Goal for SiGe (zinc blende): find the share of Si replaced by Sn that gives a Young's modulus of 153 GPa, to within 3 GPa. Runs are done in VASP 6.6.1 at the r2SCAN level. The available settings are 0, 25, 50, 75 and 100 %, and no others can be run.

Starting at 75 %, the calculation gives 99 GPa. Too low so far, and one run does not show which way to go. A second run at 100 % gives 88 GPa. The last step went the wrong way. On the other side, at 50 %, the value is 115 GPa. Right direction, too short a step. The next run at 0 % gives 154 GPa. That meets the target: 0 %, with 154 GPa, after four runs.